## Selecting a crystal with a set Fermi velocity from crystals of space group P4/mmm

Goal: a Fermi velocity of 5.1 ×10⁵ m/s, within 0.2 ×10⁵ m/s, among 13 crystals of space group P4/mmm. One candidate per run, calculated with PBEsol in GPAW.

The table lists the volume per atom for each candidate, taken from earlier calculations.

| candidate | volume per atom (Å³) |
|---|---|
| Mg2ZnPd | 16.30 |
| ZrHfSiGe | 19.24 |
| ZnSnSeS | 21.00 |
| InPbO2 | 16.02 |
| CrMoN2 | 9.27 |
| TaIr | 15.63 |
| GaAuRu2 | 14.43 |
| NiRuGe2 | 13.02 |
| LuIn2Ge | 21.46 |
| AgRu | 14.94 |
| TiTaMo2 | 15.86 |
| TiTaCo2 | 13.42 |
| Cd2SeS | 20.92 |

Among crystals of space group P4/mmm, earlier results show that a larger volume per atom mostly goes with a higher Fermi velocity. This guides the choice of candidates.

Run 1: ZnSnSeS, giving 8.3 ×10⁵ m/s.

This is too high, so the next candidate has a smaller volume per atom: InPbO2, with 16.02 Å³. It gives 5.0 ×10⁵ m/s.

This is the crystal being looked for. The search ends after two runs.